# Screening of cadmium-doped crystals for a target change in volume per atom

The aim was to identify, among 9 cadmium-doped crystals, a crystal whose change in volume per atom equals 4.97 % to within 0.20 %. Calculations at the PBE level were run with VASP 6.6.1 for one candidate at a time. For each candidate, the distance to the site's neighbours was determined in earlier calculations. These values are listed in the following table.

```
candidate   crystal structure                                                             defect  mean distance to neighbours (Å)
KZrCuS3                  Cmcm                                         Cd-doped, cell of 36 atoms                           2.4793
MgTe                 wurtzite                                         Cd-doped, cell of 36 atoms                           2.8659
ScAlO3                    R3c                                         Cd-doped, cell of 40 atoms                           2.2308
ZnAl4Cu                  I422                                         Cd-doped, cell of 24 atoms                           2.7795
Li4AgF5                  R-3m                                         Cd-doped, cell of 40 atoms                           2.4864
Al7As6P                  Imm2                                         Cd-doped, cell of 28 atoms                           2.6000
Au2P3                    C2/m                                         Cd-doped, cell of 30 atoms                           2.5144
MgIn                     Cmmm  Cd-doped, −2% biaxial strain in the (110) plane, cell of 32 atoms                           3.2142
AlGa3InAs5                R3m                                         Cd-doped, cell of 30 atoms                           2.6315
```

For cadmium-doped crystals, it was found earlier that the change in volume per atom is mostly smaller where the distance to the site's neighbours is larger. This trend is used in selecting candidates.

The first candidate was Cd-doped Li4AgF5, for which a change in volume per atom of 1.05 % was obtained.

A result below the target was obtained, so Cd-doped ScAlO3 was selected, having a smaller distance to the site's neighbours of 2.2308 Å. The calculation gave 4.97 %.

This crystal meets the tolerance and is recorded as the result of the search, which required two runs.